At which strain along [11-20] under uniaxial stress does the transverse strain of Zr2HfN3 (P-3m1) reach 0.565 %, within 0.070 %? Calculations with r2SCAN in VASP answer this. The calculations can be done at -2.4, -1.2, +1.2 and +2.4 % only.

At +1.2 %, the first run yields -0.331 %. The current result is too low. Because a crystal that is stretched in one direction usually shrinks across it, the search turned to -2.4 %, which gave 0.699 %.

Since the target lies between the results at -2.4 % and +1.2 %, we choose -1.2 %. This gives 0.354 %. The search stops here with no match. The results for -2.4 % and -1.2 % enclose the target of 0.565 %, but neither is close enough. Of the two, -2.4 % is closer, with 0.699 %. A linear estimate puts the target at about -1.9 %.

The table shows the full set of runs in their original order.

```
strain (%)  transverse strain (%)
1.2                        -0.331
-2.4                        0.699
-1.2                        0.354
```